Pt2Sn2SeS7 (Cm): adjusting strain along [100] under uniaxial stress to reach a set effective electron mass

Goal: an effective electron mass of 0.495 mₑ (within 0.003 mₑ) for Pt2Sn2SeS7 (Cm), reached by changing the strain along [100] under uniaxial stress. Calculations were done with r2SCAN+D3(BJ) in VASP. Calculations could be set up at -3, -1.5, 0, +1.5 and +3 % and at no other settings.

At +3 %, the first calculation gave 0.583 mₑ.

After the first run at the end of the range gave too high a value, the only settings left were on one side of it. We ran +1.5 % next. The result was 0.552 mₑ.

A straight line through the last two runs reached the target at about −1.3 %. The nearest available setting was −1.5 %, which gave 0.502 mₑ.

This moved toward the target without reaching it, so we continued to −3 %. The result was 0.486 mₑ.

Neither −3 % nor −1.5 % gave a result within the tolerance, although 0.495 mₑ lay between their results and no setting exists between them. The nearer one was −1.5 %, at 0.502 mₑ. Interpolating linearly gave roughly −2.2 % for the target.